The task is to find which of 10 crystals of four elements has an effective hole mass of 1.6 mₑ, within 0.1 mₑ. The effective hole mass is calculated for one candidate at a time with LAK in VASP 6.6.1. Earlier calculations give the following values of band gap for the candidates.

```
candidate	structure	band gap (eV)
ScAl2B3N6	P31m	4.2
BaZnAsF	P4/nmm	0.8
CsCdBrCl2	P4/mmm	2.3
LiTaCu2Se4	P-42m	1.8
KLaHf2O6	I-42m	4.7
Al2In3BN6	P3m1	1.2
LaTiNO2	Pmma	1.3
K2GePbO4	C2	3.3
HfSi2GeO8	Immm	3.3
LuYAl2O6	R32	6.0
```

Earlier results for crystals of four elements show that those with a larger band gap mostly have a larger effective hole mass. This guides the choice of candidates.

BaZnAsF is calculated first. Its effective hole mass is 0.5 mₑ. With the value too low, the next choice is CsCdBrCl2, whose band gap of 2.3 eV is larger. The calculation gives 0.6 mₑ. As the result lies below the target, HfSi2GeO8 is chosen next for its larger band gap of 3.3 eV. It yields 1.6 mₑ. The value is within the tolerance of the target, so this is the crystal that was looked for, and three runs were needed.